I looked for the share of As replaced by Bi at which the bulk modulus of YAs (rock salt) reaches 59 GPa, within 1 GPa, by calculating it with PET-OMAD-S in UPET. Only 0, 25, 50, 75 and 100 % can be used as settings.

I started at 0 %, which gives 85 GPa. First run: an extreme setting, and the value is too high. There is nothing further out in that direction, so the search moves the other way. 50 % gives 64 GPa. The last step went in the right direction but not far enough, so I continued to 75 %. It gives 63 GPa. Since the last step did not go far enough, I moved on to 100 % and obtained 58 GPa. This falls within the tolerance, which ends the search after four runs. Interpolated between the calculated points, the setting for exactly 59 GPa is roughly 95.0 %.